Here the question was which of 10 crystals of four elements reaches an effective hole mass of 1.601 mₑ, to within 0.100 mₑ. The candidates were done one after another with PBE in CP2K 2026.2. The structures were not relaxed with the same method. That step had been done with r2SCAN beforehand. We already have the band gap of each candidate from previous calculations. They are:

```
candidate	band gap (eV)
ZrTiGe2O6 (Amm2)	2.4
AlGaIn6Se8 (Amm2)	0.4
Lu2TaNbO8 (Immm)	2.3
KScZr2O6 (Pmm2)	3.0
ScAlBi2O6 (P4/mmm)	0.7
Mg3Pb3Se4S2 (P4mm)	0.9
Mg2GeSnO6 (Cc)	2.2
Ge2SnTe2Se (P3m1)	0.4
NbSi2BiO8 (I-4m2)	1.0
TaNb3Al4O16 (Immm)	1.4
```

Among crystals of four elements, a larger band gap has mostly gone with a larger effective hole mass in earlier results. I used that to guide the choice. Starting with Mg2GeSnO6, the calculated effective hole mass is 4.713 mₑ. That is too high, so the next candidate should have a smaller band gap: Ge2SnTe2Se, with a band gap of 0.4 eV. It gives 0.223 mₑ. The last two results, joined by a straight line, reach the target at a band gap near 1.0 eV. NbSi2BiO8 is the nearest remaining candidate, at 1.0 eV, and comes out at 0.557 mₑ. Since the value falls short, the next candidate is TaNb3Al4O16, whose band gap of 1.4 eV is larger. The result is 1.661 mₑ. This crystal is the answer, since its result is within the tolerance of the target.